Runs with PBE in VASP determine at which thickness of a film with (11-20) faces the ionisation energy of ZnHg2SeS2 (P3m1) comes to 5.554 eV, within 0.009 eV. Runs can be made at 4.2, 6.2, 8.3 and 10.4 Å and at no other settings.

We start at 4.2 Å and obtain 5.739 eV.
With the value of the first run too high at the extreme setting, the search can proceed in one direction only. It continues with 8.3 Å, giving 5.663 eV.
The step was too small. Going further, to 10.4 Å, gives 5.559 eV.
This lies within the tolerance, and the search is complete.